# Solving for the biaxial strain in the (100) plane at which MnO2 (Pnma) reaches a target effective electron mass

At which biaxial strain in the (100) plane does the effective electron mass of MnO2 (Pnma) come to 1.73 mₑ, within 0.01 mₑ? We answer this with PBEsol calculations in Quantum ESPRESSO. The search is limited to the settings 0, +0.75, +1.5 and +2.25 %.

First run: at 0 %, the value is 1.62 mₑ.
An extreme setting was tried first. The value there is too low. Only one direction is left open. Setting +0.75 % is run next. It yields 1.65 mₑ.
A straight line through the last two runs reaches the target at about +2.75 %. The nearest available setting is +2.25 %. It gives 1.73 mₑ.
This is within the tolerance. The search ends.